# Finding the shear strain between [0001] and [1-100] at which GaN (wurtzite) reaches a target basal-plane lattice thermal conductivity at 300 K

We want a basal-plane lattice thermal conductivity at 300 K of 215 W/(m K) for GaN (wurtzite), within 1 W/(m K). The setting to change is the shear strain between [0001] and [1-100]. All runs are PBEsol calculations in VASP. The available settings are 0, +1.5, +3 and +4.5 %. Runs at any other setting are not possible.

We begin with 0 % and obtain 219 W/(m K). The first run used the setting at one end of the range, and its result was too high. Only settings on one side remain. The next run uses +3 % and gives 215 W/(m K). This meets the target. At +3 %, the value is 215 W/(m K). The search took two runs.